Finding the biaxial strain in its plane that gives Ge2CO2 (single layer) a chosen maximum zone-centre phonon frequency without LO shift

This record follows a search for the biaxial strain in its plane that brings the maximum zone-centre phonon frequency without LO shift of Ge2CO2 (single layer) to 801.5 cm⁻¹, within 5.0 cm⁻¹. All runs used PBEsol in VASP. Keep in mind that runs exist for -3, -1.5, 0, +1.5 and +3 % only.

We start at +3 %, which gives 776.1 cm⁻¹. With the first run at the edge of the range and its value too low, there is just one direction left. We continue with +1.5 % and obtain 799.1 cm⁻¹. The result lies within the tolerance, and no further runs are needed.